## Finding the share of Sc replaced by Y that gives ScN (rock salt) the wanted lattice parameter a

This search looks for the share of Sc replaced by Y that gives ScN (rock salt) a lattice parameter a of 4.8527 Å, within 0.0200 Å. All runs use PET-OMAD-S in UPET. Only a fixed set of settings is available for runs, namely 0, 25, 50, 75 and 100 %.

At 0 %, the first calculation gives 4.4662 Å. With the first run at one end of the range and its value too low, the remaining choices all lie on one side. Running 25 % gives 4.5798 Å. A linear estimate from the last two runs gives about 85 %. The nearest setting we can use is 75 %, and it gives 4.7726 Å. From a straight line through the last two points, the target should be at roughly 96 %. At 100 %, the nearest setting, we get 4.8550 Å. With that, the result is inside the tolerance and no further runs are needed.

For reference, this is the full list of runs, oldest first:

| share replaced (%) | a (Å) |
|---|---|
| 0 | 4.4662 |
| 25 | 4.5798 |
| 75 | 4.7726 |
| 100 | 4.8550 |